### Finding the strain along [100] under uniaxial stress that gives Ti3NbSi8 (Pmm2) the wanted mean nearest-neighbour distance

To find out which strain along [100] under uniaxial stress brought the mean nearest-neighbour distance of Ti3NbSi8 (Pmm2) to 2.5011 Å (within 0.0010 Å), I did a series of calculations in VASP with PBEsol. I was limited to runs at -2, -1, 0, +1 and +2 %, so no intermediate settings were tried.

My first run was at 0 %. It gave 2.4958 Å.

Since stretching a crystal usually moves its atoms apart and the current value was too low, the next run went to +1 %. That run gave 2.5006 Å.

Since that was close enough to 2.5011 Å, no further runs were needed.